Problem: at which strain along a shortest lattice vector under uniaxial stress does the minimum direct gap of VReS4 (single layer) reach 1.265 eV, to within 0.009 eV? This is answered by calculations with PBE in GPAW. Calculations can only be run at the following settings: 0, +1.5, +3 and +4.5 %.

At 0 % the result is 1.320 eV. The first run, at the outermost setting, gave a value that is too high. With that, the search can only move in one direction. Next comes +1.5 %, with a result of 1.266 eV. The result agrees with the target of 1.265 eV within the tolerance, so no further runs are needed.